The search here runs through 10 crystals that contain lead, looking for a maximum zone-centre phonon frequency without LO shift of 255.3 cm⁻¹ within 20.0 cm⁻¹. Each candidate is calculated in turn with MACE-MPA-0, using MACE.

Earlier calculations already give the volume per atom of each candidate, as the table shows.

\begin{tabular}{lr}
\hline
candidate & volume per atom (Å³) \\
\hline
SnPbBi2O6 (R32) & 17.54 \\
Si5SnPbC5 (P3m1) & 14.29 \\
MgSnPb (Fmmm) & 26.88 \\
BaPbO2 (P4/mmm) & 20.05 \\
CaHfPb2O6 (P4mm) & 15.04 \\
Ag2GePbSe4 (I-4) & 29.85 \\
ZrTi2PbO6 (I-42m) & 11.92 \\
CaHf2PbO6 (I-42m) & 13.65 \\
Ge4SnPb3 (Pmm2) & 31.25 \\
Nb2SnPb3O9 (P4/mmm) & 14.01 \\
\hline
\end{tabular}

Among crystals that contain lead, a larger volume per atom has mostly gone together with a lower maximum zone-centre phonon frequency without LO shift in earlier results, and that pattern guides the search. The search starts with CaHf2PbO6, which gives 776.0 cm⁻¹. Too high, then. Next is Ag2GePbSe4, whose volume per atom of 29.85 Å³ is larger, and it yields 211.9 cm⁻¹. By a linear estimate from the last two results, the target lies near a volume per atom of 28.60 Å³. The closest remaining candidate is MgSnPb, at 26.88 Å³, which yields 241.8 cm⁻¹. The search stops at MgSnPb, whose value of 241.8 cm⁻¹ meets the target.